## Screening crystals of four elements for a chosen value of the minimum direct gap

Here the search runs over 12 crystals of four elements, seeking a minimum direct gap of 2.4 eV within 0.2 eV. We compute one candidate at a time, with HSE06@PBE in GPAW 26.7.0. Before these calculations, the structures were relaxed using PBEsol, which is not the method used for the values here. For each candidate the mean atomic mass is known in advance, as shown in the following table.

\begin{tabular}{lrr}
\hline
candidate & structure & mean atomic mass (u) \\
\hline
Zr2SiGeO8 & Cmmm & 34.3 \\
AlGa2Sb2As & P3m1 & 80.8 \\
Zn6TeSeS4 & R3 & 60.6 \\
SiGeN2O & Cc & 28.9 \\
K2NaAlF6 & Fm-3m & 24.2 \\
BaGa2Si2O8 & P-3 & 35.5 \\
KLiTa2O6 & R3 & 50.4 \\
SiGeSn2O8 & Immm & 38.8 \\
Ba2SrSn3O9 & P4/mmm & 57.5 \\
CdAgPO4 & Cmcm & 45.0 \\
Zr2HfSnSe8 & I-4 & 92.6 \\
BaAl2Si2O8 & P-3 & 28.9 \\
\hline
\end{tabular}

We choose with a rule drawn from earlier results for crystals of four elements: a higher mean atomic mass mostly means a smaller minimum direct gap.

1. Our first choice is K2NaAlF6. Its minimum direct gap is 9.4 eV.
2. Too high. The next candidate, Zr2HfSnSe8, has a higher mean atomic mass (92.6 u) and gives 1.6 eV.
3. The linear estimate from the last two results places the target near a mean atomic mass of 85.6 u. The closest remaining candidate is AlGa2Sb2As, at 80.8 u, which yields 0.8 eV.
4. The result for AlGa2Sb2As moved away from the target, against the rule of thumb, so the mean atomic mass is evidently not all that counts. We continue the search. To bring the value up, we pick Zn6TeSeS4, whose mean atomic mass of 60.6 u is lower. This yields 2.5 eV.

The search is therefore over: this crystal meets the requirement.